Which of the crystals that contain tungsten has the wanted density of states near the Fermi level?

Using CP2K with PBE, candidates from 13 crystals that contain tungsten are calculated one by one until the density of states near the Fermi level matches 0.336 states/eV per atom within 0.030 states/eV per atom. From earlier calculations, the mean nearest-neighbour distance is already known for each candidate:

| candidate | mean nearest-neighbour distance (Å) |
|---|---|
| V5W3Ge (Fmm2) | 2.629 |
| Ta2WSi6 (C222) | 2.562 |
| VW3CN3 (Cm) | 1.980 |
| NbW (CsCl type) | 2.801 |
| Mn3Pt2W3 (P-6m2) | 2.603 |
| HfTiW2Si4 (Pm) | 2.550 |
| Ta2W (P-3m1) | 2.805 |
| NbWCN (Pm) | 2.049 |
| Pt2Ir2WMo3 (Pmm2) | 2.748 |
| TaW4 (C2/m) | 2.745 |
| TiTaW (P3m1) | 2.704 |
| Ti3WSi4 (Pmmm) | 2.570 |
| NbW2CN2 (P3m1) | 2.182 |

Among crystals that contain tungsten, earlier results show that a larger mean nearest-neighbour distance mostly goes with a higher density of states near the Fermi level. We use this to choose the next candidate. First, Ti3WSi4 is calculated, giving 0.564 states/eV per atom. Since the result is too high, we pick a crystal with a smaller mean nearest-neighbour distance, namely HfTiW2Si4 (2.550 Å), and get 0.364 states/eV per atom. That is within the tolerance, so this crystal is the answer, found after two runs.